For WMoTe4 (P-6m2), we look for the biaxial strain in the (0001) plane that brings the band gap to 0.670 eV, allowing a tolerance of 0.005 eV. Each run is a rev-vdW-DF2 calculation in Quantum ESPRESSO. Only the following settings can be computed: -2.4, -1.6, -0.8 and 0 %.

At −2.4 %, the first calculation yields 0.598 eV. Since the first run sat at an extreme setting and gave too low a value, only one direction is left to search. The next run used −1.6 %. It gave 0.633 eV. A linear estimate from the last two runs points to about −0.75 %. The nearest setting we can use is −0.8 %, and it gives 0.669 eV. This is within the tolerance, so the search ends here.

Let us collect the runs from this section in one table, keeping the order in which they were done.

| strain (%) | band gap (eV) |
|---|---|
| −2.4 | 0.598 |
| −1.6 | 0.633 |
| −0.8 | 0.669 |